Target: a mean nearest-neighbour distance of 2.3936 Å for Al5GaP6 (Cm), within 0.0010 Å. Variable: biaxial strain in the (100) plane. Method: PET-MAD-S 1.6 in UPET. The available settings are limited to 0, +1, +2 and +3 %.

At 0 % the result is 2.3683 Å. The result so far is too low, and stretching a crystal usually moves its atoms apart. This points to +2 %, which gives 2.3848 Å. The last two runs, joined by a straight line, put the target near +3.1 %. The run at +3 %, the closest setting available, gives 2.3931 Å. The target is 2.3936 Å, and this result is within tolerance. The search ends after three runs.